### On the pressure required for a prescribed lattice parameter a of NaMoS3 (cubic perovskite)

For NaMoS3 (cubic perovskite), the pressure is sought at which the lattice parameter a comes to 4.738 Å, with a tolerance of 0.005 Å. The runs are PBE calculations performed in GPAW. Within the present scheme, calculations are possible exclusively at 0, 1.5, 3 and 6 GPa.

The first run, at 1.5 GPa, gives 4.713 Å.
The current value is too low. It is known that pressure usually shortens the lattice parameters. The search therefore moves to 0 GPa, which yields 4.741 Å.
The result is within the tolerance, so the search is complete after two runs.